Selection among crystals of three elements by net spin moment per atom

Among 13 crystals of three elements we look for a crystal whose net spin moment per atom is 0.19 μB to within 0.03 μB. Each candidate is calculated separately with PBEsol, using VASP.

Earlier calculations have already determined the density of states near the Fermi level of each candidate. These values are listed here.

```
candidate              DOS within 0.2 eV of the Fermi level (states/eV per atom)
CoPdSi (Amm2)                                                                0.8
FeNi3B4 (Cm)                                                                 0.4
Ta2FeRu (P4/mmm)                                                             0.7
Co2Ni3Pd (P3m1)                                                              1.2
FeNi2Pt2 (R-3m)                                                              1.2
LaMg2Mn (P4/mmm)                                                             1.0
FePd3B4 (Pm)                                                                 0.4
CoRuSi (half-Heusler)                                                        0.9
Nb2Co3Pt3 (P-4m2)                                                            0.6
AlCoPt (half-Heusler)                                                        1.3
SmRu3Si2 (P6/mmm)                                                            2.0
Al2FeB6 (C2/m)                                                               0.3
Mn2CdSi (P4/mmm)                                                             0.6
```

For crystals of three elements, earlier results indicate that a higher density of states near the Fermi level mostly goes with a larger net spin moment per atom. The search uses this relation.

First, Mn2CdSi is calculated, with a net spin moment per atom of 1.12 μB.

The last value is too high. Choosing a lower density of states near the Fermi level leads to Al2FeB6, with a density of states near the Fermi level of 0.3 states/eV per atom, which gives 0.21 μB.

Its result lies within the tolerance, so this is the crystal that was looked for.